Task: find the pressure that gave Ti3Bi4O12 (I4/mmm) a refractive index at 193 nm of 2.559, to within 0.020. The calculations were done with PBEsol in VASP. Only 0, 2.5, 5 and 7.5 GPa were open to calculation, so the answer had to be chosen from among these values.

Starting at 5 GPa, we found 2.425. Too low, but one run alone did not reveal which way to move. A run at 0 GPa followed and gave 2.080.

Drawing a straight line through the last two results, we estimated the target at about 6.9 GPa. We ran at 7.5 GPa, the nearest available setting, and obtained 2.550. This was within the tolerance of the target, and the search ended after three runs.